## Finding the biaxial strain in the (010) plane at which ScAlN2 (C2/m) reaches a target mean nearest-neighbour distance

At which biaxial strain in the (010) plane does the mean nearest-neighbour distance of ScAlN2 (C2/m) reach 2.0785 Å, within 0.0010 Å? We answer this with PBEsol calculations in the unnamed plane-wave code. The available runs cover -1.6, -0.8, 0, +0.8 and +1.6 %, and no other settings.

We start at 0 % and get 2.0929 Å. We move to -0.8 %, since the value so far is too high and stretching a crystal usually moves its atoms apart. This run gives 2.0873 Å.

From a straight line through the last two points, the target should lie near -2.06 %. The closest setting we can use is -1.6 %, and there the result is 2.0791 Å. This is within the tolerance, so the search ends here.